To locate the share of Se replaced by S that brings the mean nearest-neighbour distance of PbSe (single layer) to 2.7265 Å (tolerance 0.0070 Å), we carried out a series of SevenNet-l3i5 calculations with SevenNet. Calculations are available only at the following settings: 0, 25, 50, 75 and 100 %.

The first run, at 50 %, gives 2.7621 Å. This is too high, and since the direction of change is not yet known, a second run was made at 25 %. It gives 2.7974 Å.

A linear estimate from the last two results places the target near 75 %. At the closest available setting, 75 %, we obtain 2.7282 Å. This lies within the tolerance of the target value, and the search therefore stops here.